At which share of Ir replaced by Rh does AlIr (CsCl type) reach a density of 8.36 g/cm³, within 0.30 g/cm³? We answer that by running PBEsol calculations in Quantum ESPRESSO. We can only run it at 0, 25, 50, 75 and 100 %, so those are the settings to pick from.

First try: 25 %, which gives 12.28 g/cm³.

We're over the target. To see which way things go, we try 0 %, and that gives 13.63 g/cm³.

A straight line through the last two runs hits the target at about 98 %. The nearest setting we can use is 100 %, which gives 8.21 g/cm³.

That's within the tolerance of the target, so we can stop here.